The question here is which biaxial strain in the (001) plane brings the volume per atom of ZrHfTa2NbC5 (Imm2) to 11.510 Å³ within 0.050 Å³, and we address it with r2SCAN in VASP 6.6.1. Because the runs could be performed only at -3, -1.5, 0, +1.5 and +3 %, the search for the wanted value is restricted to these settings.

We begin at 0 %, which yields 11.747 Å³.

The value so far was too high. Because stretching a crystal usually gives it more volume, the next run used −3 %, which gave 11.248 Å³.

A straight line through the last two runs reaches the target at about −1.4 %. The nearest available setting is −1.5 %, which gives 11.494 Å³.

This meets the target of 11.510 Å³ within the tolerance, and the search stops.

Taken together, the runs form the sequence shown in the table below, from first to last.

| strain (%) | volume per atom (Å³) |
|---|---|
| 0 | 11.747 |
| −3 | 11.248 |
| −1.5 | 11.494 |